# The density of GaAs (zinc blende) as a function of biaxial strain in the (001) plane

Calculations with GFN1-xTB in tblite 0.8.0 are used to find the biaxial strain in the (001) plane at which the density of GaAs (zinc blende) comes to 5.02 g/cm³, to within 0.01 g/cm³. Calculations are available only at -1.5, -0.75, 0, +0.75 and +1.5 %.

A first calculation at 0 % yields 4.99 g/cm³.
The value obtained so far is too low. Since stretching a crystal usually lowers its density, the next setting is -1.5 %, which gives 5.06 g/cm³.
A straight line through the two most recent results suggests the target near -0.64 %. The closest available setting is at -0.75 %, and there the value is 5.02 g/cm³.
This satisfies the tolerance. The search therefore ends, having required three runs in total.